I now ask what biaxial strain in the (001) plane brings the density of BaZr2PbO6 (P4/mmm) to 6.84 g/cm³, allowing a tolerance of 0.01 g/cm³. To find out, I carried out a series of PBE calculations in VASP. The available data are limited to the settings -1, -0.5, 0, +0.5 and +1 %.

A first calculation at 0 % yields 6.92 g/cm³. The search has so far produced a value that is too high. As stretching a crystal usually lowers its density, the setting to try next is +0.5 %. Its result is 6.87 g/cm³. From the last two runs, a linear estimate puts the target at roughly +0.80 %. At +1 %, the nearest available setting, the result is 6.82 g/cm³. Between +0.5 % and +1 %, which are adjacent among the available settings, the result passes through 6.84 g/cm³, but neither setting gives a value within the tolerance. I therefore report +1 % as the closest, with 6.82 g/cm³. Linear interpolation places the target at about +0.80 %.

Every run mentioned above is listed in the next table, in the sequence in which I carried them out.

```
strain (%)	density (g/cm³)
0	6.92
0.5	6.87
1	6.82
```